Calculations with PBEsol, run in GPAW, are used here to find the biaxial strain in the (0001) plane that brings the volume per atom of TiWN2 (P-6m2) to 9.89 Å³ within 0.02 Å³. Here the choice is restricted: a run can be set up at -1, 0, +1 and +2 %, but nowhere else.

The first run, at 0 %, gives 9.64 Å³.

The result so far is too low, and physics points the way: stretching a crystal usually gives it more volume. Moving accordingly to +2 % gives 9.90 Å³.

That meets the target within the tolerance, so no further runs are needed.